Selection of a crystal with a prescribed Debye temperature from crystals that contain scandium

The aim is to identify, among 10 crystals that contain scandium, a crystal whose Debye temperature is 505 K to within 10 K. Candidates are calculated one after another with PBEsol using the unnamed code. The mean atomic mass of each candidate is already known and is listed below.

| candidate | mean atomic mass (u) |
|---|---|
| Sc3InO6 (R3) | 34.6 |
| Sc2GaCu (P4/mmm) | 55.8 |
| ScGa3O6 (R-3) | 35.0 |
| ScCdGe (P6_3mc) | 76.7 |
| ScGa5N6 (P3m1) | 39.8 |
| Sc3AlCu2 (P4/mmm) | 48.2 |
| ScGaO3 (R-3c) | 32.5 |
| ScNbO4 (P2/c) | 33.6 |
| Sc5GaN6 (P-62m) | 31.5 |
| Sc2TeS2 (Immm) | 56.3 |

For crystals that contain scandium, earlier results indicate that mean atomic mass and Debye temperature mostly move in opposite directions. Candidates with a higher mean atomic mass are therefore expected to have a lower Debye temperature. Calculated first, Sc2GaCu has a Debye temperature of 377 K. Too low, so the search moves to a lower mean atomic mass. ScGa5N6, with 39.8 u, gives 549 K. On a straight line through the last two points, the target corresponds to a mean atomic mass of approximately 43.9 u. The nearest remaining crystal, Sc3AlCu2 (48.2 u), gives 406 K. The search closes here without a result. According to the results collected and the rule used to guide the search, a crystal meeting the aim would have a mean atomic mass from 39.8 u to 48.2 u, and no untried candidate lies in this range. The closest approach, 549 K, belongs to ScGa5N6.